**Locating the pressure at which BiSCl (Pnma) attains a prescribed band gap**

This section follows a search for the pressure that gives BiSCl (Pnma) a band gap of 1.969 eV, within 0.020 eV, the band gap being calculated with r2SCAN+D3(BJ) in VASP 6.6.1. Only the settings 0, 1.5, 3 and 6 GPa are open to calculation, which means that the value in question has to be located within this fixed set.

The search opens with a run at 0 GPa, which gives 2.162 eV. The search began at an end of the available settings, where the result proved too high. With every remaining option on the opposite side, the natural next step was 3 GPa, and it produced 2.006 eV. The last step went the right way but not far enough, so the next run goes further, to 6 GPa. It gives 1.911 eV. The search therefore stops here. The target value 1.969 eV lies between the results for the adjacent settings 3 GPa and 6 GPa, but both miss it by more than the tolerance allows. The better of the two is 3 GPa, with 2.006 eV, while a straight line through both results meets the target at approximately 4.2 GPa.